For MnSbSe2I (C2/m), the biaxial strain in the (001) plane is varied until the mean nearest-neighbour distance reaches 2.6817 Å within 0.0008 Å, with each run calculated by MACE-MPA-0 in MACE. At settings other than 0, +1.5, +3 and +4.5 %, no runs could be done.

The search begins at 0 %, and the result there is 2.6930 Å. With the first run at the limit of the range and its value too high, only the settings on the far side were left to try. +3 % came next and gave 2.6812 Å. This meets the target within the tolerance, which ended the search. An interpolation between the runs gives about +2.87 % as the setting for exactly 2.6817 Å.